The question is which of 12 crystals that contain magnesium has an electronic permittivity of 5.240, within 0.080. The electronic permittivity is calculated with PBEsol in the unnamed plane-wave code, one candidate at a time.

The band gap of every candidate is available from previous calculations, listed below.

<table>
<tr><th>candidate</th><th>band gap (eV)</th></tr>
<tr><td>Mg2Zn2CdS5 (I-4m2)</td><td>2.0</td></tr>
<tr><td>CaMg2Hg3O6 (C2/m)</td><td>2.1</td></tr>
<tr><td>MgTiZnSnO6 (R3)</td><td>2.8</td></tr>
<tr><td>Mg4CdSe2S3 (R3m)</td><td>2.1</td></tr>
<tr><td>MgGeN2 (I-42d)</td><td>2.6</td></tr>
<tr><td>Ca2MgHg3O6 (C2/m)</td><td>2.3</td></tr>
<tr><td>La2MgSiO6 (R-3)</td><td>4.0</td></tr>
<tr><td>MgZn5Se2S4 (P3m1)</td><td>1.6</td></tr>
<tr><td>Mg2TaSb3O12 (Cmm2)</td><td>1.9</td></tr>
<tr><td>SrMg2O3 (Immm)</td><td>3.3</td></tr>
<tr><td>MgZn3Se4 (P3m1)</td><td>1.4</td></tr>
<tr><td>Mg4BeCdTe6 (Cm)</td><td>2.1</td></tr>
</table>

A rule of thumb from earlier work on crystals that contain magnesium: where the band gap is larger, the electronic permittivity is mostly lower. This guides the choice here.

First up is Ca2MgHg3O6, with an electronic permittivity of 4.548.

That is too low, so the next candidate should have a smaller band gap: MgZn5Se2S4, with 1.6 eV. It gives 6.112.

Fitting a straight line to the last two results gives a band gap of about 2.0 eV. The remaining candidate closest to that is Mg2Zn2CdS5 (2.0 eV), and it comes out at 5.273.

So this crystal is the one, found after three runs.